The task here is to find the biaxial strain in the (0001) plane at which CaCd2P2 (P-3m1) has a minimum direct gap of 0.721 eV, allowing 0.007 eV either way. The calculations use PBEsol in Quantum ESPRESSO. I can only run the calculation at the following settings: -1.2, 0, +1.2 and +2.4 %.

A run at 0 % comes first, and it yields 0.852 eV. The value is too high. With only one run I cannot tell in which direction to move, so I try +1.2 % next and obtain 0.820 eV. Going in the same direction, I try +2.4 % next, since the last step did not go far enough. It gives 0.719 eV. With this I have reached 0.721 eV within the tolerance, after three runs in all. Interpolating between the runs, I would reach exactly 0.721 eV at about +2.38 %.